## Matching a required minimum direct gap across crystals of two elements

The aim was to find, among 9 crystals of two elements, a crystal whose minimum direct gap equals 1.02 eV to within 0.10 eV. Each candidate was calculated in turn using vdW-DF-cx in SIESTA. The structures were not relaxed in this step but had already been optimised with r2SCAN. The mean atomic mass, which is already known for every candidate, is listed below.

| candidate | structure | mean atomic mass (u) |
|---|---|---|
| WO3 | P4/ncc | 58.0 |
| RhAs2 | P2_1/c | 84.3 |
| HfO2 | P2_1/c | 70.2 |
| ZnS | P6_3mc | 48.7 |
| IrAs2 | P2_1/c | 114.0 |
| SnO2 | P4_2/mnm | 50.2 |
| BaH2 | Pnma | 46.4 |
| InP | wurtzite | 72.9 |
| SnS2 | Fd-3m | 60.9 |

For crystals of two elements, previous calculations indicate that those with a higher mean atomic mass mostly have a smaller minimum direct gap, and the next candidate was chosen on this basis. The search started with HfO2, yielding 4.08 eV. The result lies above the target. The next candidate, IrAs2, has a higher mean atomic mass (114.0 u) and gave 0.99 eV. This crystal thus satisfies the target of 1.02 eV and concludes the search.